# Finding the share of S replaced by Se that gives Li3SbS3 (R-3) the wanted longitudinal speed of sound

Let's find which share of S replaced by Se brings the longitudinal speed of sound of Li3SbS3 (R-3) to 3.60 km/s, within 0.02 km/s. The calculations use PET-OMat-S in UPET. We can only run the calculation at a fixed set of settings, namely 16.7, 50, 83.3 and 100 %.

At 16.7 %, the first calculation comes out at 3.85 km/s.

So the opening run was at the edge of the range, and it gave too high a value. There is no room to go further out, which means every remaining candidate is on one side. We take 50 % next and get 3.61 km/s.

At 50 %, with 3.61 km/s, we're within the tolerance, and we can stop after two runs.